The aim is to find which of 13 crystals that contain titanium has a formation energy of −2.19 eV/atom, within 0.10 eV/atom. The formation energy is calculated with WC in SIESTA, one candidate at a time.

The table below lists the mean nearest-neighbour distance of each candidate, taken from earlier calculations.

\begin{tabular}{lrr}
\hline
candidate & structure & mean nearest-neighbour distance (Å) \\
\hline
HfTiNbN3 & P3m1 & 2.1717 \\
Ca2TiPbO6 & Fm-3m & 2.1234 \\
ZrTiSiGe & Pmmm & 2.7062 \\
Zr2Hf2TiN5 & R-3m & 2.2262 \\
HfTiSiGe & Pmma & 2.6850 \\
TiCoBi & half-Heusler & 2.5845 \\
Ti2GeO6 & C222 & 1.7817 \\
TiAl2 & I4\_1/amd & 2.7259 \\
Zr3TiN4 & P4/mmm & 2.1928 \\
Ti3Al & P6\_3/mmc & 2.8045 \\
SrHfTiPbO6 & F-43m & 2.1422 \\
Zr2HfTiO8 & C222 & 2.0080 \\
NaTi2O4 & Pnma & 2.0410 \\
\hline
\end{tabular}

In earlier results for crystals that contain titanium, those with a larger mean nearest-neighbour distance mostly had a higher formation energy. The search relies on this trend when choosing candidates.

The calculation for Ca2TiPbO6, the first candidate, gives −2.47 eV/atom. This is too low, so the next candidate should have a larger mean nearest-neighbour distance: Zr2Hf2TiN5, with 2.2262 Å. It gives −2.17 eV/atom. This crystal meets the target of −2.19 eV/atom within the tolerance, and the search ends after two runs.